One candidate at a time, r2SCAN calculations in GPAW 26.7.0 give the maximum zone-centre phonon frequency without LO shift of 11 crystals of two elements, until one reaches 487.0 cm⁻¹ within 30.0 cm⁻¹. The candidates and their known mean atomic masses are as follows.

```
candidate     structure  mean atomic mass (u)
Mg2Ni      antifluorite                 35.77
LaMg          CsCl type                 81.61
ZnTe             P6_3mc                 96.49
TaGa               Cmmm                125.34
VB2              P6/mmm                 24.19
YB6               Pm-3m                 21.97
CoGe              P2_13                 65.78
CsCl          rock salt                 84.18
SiGe              I-4m2                 50.36
PdS            P4_2/mmc                 69.24
CuAg          CsCl type                 85.71
```

Among crystals of two elements, a higher mean atomic mass has mostly gone with a lower maximum zone-centre phonon frequency without LO shift in earlier results, and the search uses this. For LaMg, calculated first, the result is 200.9 cm⁻¹. This is too low, so a crystal with a lower mean atomic mass is next: SiGe, with 50.36 u. It gives 479.1 cm⁻¹. The search stops here, since this crystal meets the requirement. It took two runs.